The question is which of 10 crystals of space group P-43m that contain arsenic has a band gap equal to 0.413 eV to within 0.030 eV. Candidates are calculated one after another with PBEsol, using Elk 10.4.9. The geometries are those obtained from an earlier relaxation with PBE.

Known values of mean atomic mass for all candidates:

| candidate | mean atomic mass (u) |
|---|---|
| Sn3As4 | 93.7 |
| Ga3BAs4 | 65.0 |
| Al4As3P | 45.5 |
| In4SbAs3 | 100.7 |
| Ga3AlAs4 | 67.0 |
| In4As3P | 89.4 |
| Ga4SbAs3 | 78.2 |
| Ga3InAs4 | 78.0 |
| Ga4As3P | 66.8 |
| Al4SbAs3 | 56.8 |

Selection rule, valid for crystals of space group P-43m that contain arsenic: a higher mean atomic mass mostly indicates a smaller band gap, according to earlier results.

The search begins with Ga4SbAs3, which gives 0.000 eV.

Since the value falls short of the target, the search moves to a lower mean atomic mass. Al4SbAs3, at 56.8 u, gives 0.664 eV.

From a linear estimate, the target corresponds to a mean atomic mass near 64.9 u. Ga3BAs4, with 65.0 u, is the nearest remaining choice and gives 0.486 eV.

Linear estimate: target at mean atomic mass ≈ 68.4 u. Nearest remaining candidate: Ga3AlAs4, mean atomic mass 67.0 u. Result: 0.411 eV.

This is the crystal that was looked for. No further candidates are examined.